This section searches 11 crystals that contain gallium for one whose minimum direct gap is 1.084 eV, within 0.100 eV. Each candidate is calculated separately with LDA (VWN) in FLEUR MaX-R8.1. Before these calculations, the structures had been relaxed with r2SCAN. The following table gives the known mean atomic mass of every candidate.

```
candidate           mean atomic mass (u)
Ga3As2P (Cc)                        65.0
GaInAg2S4 (I-42m)                   66.1
Y2ScGaN4 (Cm)                       43.6
AlGa2Ag3O6 (C2/m)                   48.8
BaZrGa2O6 (P4/mmm)                  46.4
Li2GaInS4 (I-42m)                   40.8
NbGaF6 (R-3)                        34.6
GaInP2 (P-4m2)                      61.6
Y6ScGaN8 (R-3m)                     47.5
Al5GaN6 (P4/mmm)                    24.1
YScGaN3 (Imm2)                      40.9
```

Previous results for crystals that contain gallium show mean atomic mass and minimum direct gap varying in opposite directions in most cases, those with a higher mean atomic mass having a smaller minimum direct gap. This was used to direct the search.

1. The search begins with GaInAg2S4, which gives 0.247 eV.
2. This result is too low, so a crystal with a lower mean atomic mass is taken next: GaInP2, with 61.6 u. It gives 0.715 eV.
3. The value falls short of the target. The next candidate therefore has a lower mean atomic mass: AlGa2Ag3O6, at 48.8 u, which gives 1.106 eV.

As the result lies within the tolerance, the search ended with this crystal.